A search over crystals of three elements for a given density of states at the Fermi level

Among 11 crystals of three elements, one is sought with a density of states at the Fermi level of 0.44 states/eV per atom, within 0.03 states/eV per atom. Since each density of states at the Fermi level must be calculated with rev-vdW-DF2 in Quantum ESPRESSO, the candidates are taken one by one. The following table gives the volume per atom of the candidates, as obtained in earlier calculations.

| candidate | volume per atom (Å³) |
|---|---|
| WBiI (P-6m2) | 25.45 |
| CdGeS2 (I4/mcm) | 25.86 |
| WSbI (P-6m2) | 24.19 |
| CuBiH4 (Cmmm) | 11.26 |
| WAsI (P-6m2) | 21.53 |
| NbAlW (P-6m2) | 16.67 |
| ZnCdO2 (P4/mmm) | 12.19 |
| TaAlW (P-6m2) | 16.75 |
| CuPbO2 (P4mm) | 14.83 |
| CdGeTe2 (I4/mcm) | 28.02 |
| TiAlW (P-6m2) | 15.75 |

The choice is guided by earlier results for crystals of three elements, which show that those with a larger volume per atom mostly have a higher density of states at the Fermi level. Starting with TaAlW, the density of states at the Fermi level is found to be 0.62 states/eV per atom. Too high. We move to a smaller volume per atom and take ZnCdO2, whose volume per atom is 12.19 Å³. The result is 0.10 states/eV per atom. According to a straight line through the last two points, the target lies at a volume per atom of about 15.17 Å³. The remaining candidate closest to this is CuPbO2 (14.83 Å³), giving 0.22 states/eV per atom. The value is below the target, which points to a larger volume per atom. Accordingly, NbAlW (volume per atom 16.67 Å³) is calculated and gives 0.67 states/eV per atom. The last two results indicate, by a linear estimate, a volume per atom of roughly 15.73 Å³. Among those left, TiAlW with 15.75 Å³ is nearest, and its result is 0.44 states/eV per atom. Since this is within the tolerance, this crystal is the one that was looked for.